The question was at which biaxial strain in the (001) plane the minimum direct gap of MgF2 (rutile) reaches 11.24 eV, within 0.02 eV. I answered it with G0W0@PBE calculations in ABINIT 10.8.3. For the geometries, I used structures relaxed with PBE. Runs are possible at -1.5, 0, +1.5 and +3 % and at no setting in between.

First I tried +3 % and got 10.90 eV.
After the first result came back too low at an end of the range, the search could only go one way. 0 % was next in line and returned 11.13 eV.
A straight line through the last two runs reaches the target at about -1.4 %. The nearest setting available is -1.5 %, which gave 11.23 eV.
Since that falls inside the tolerance, no further runs were needed. In total it took three runs.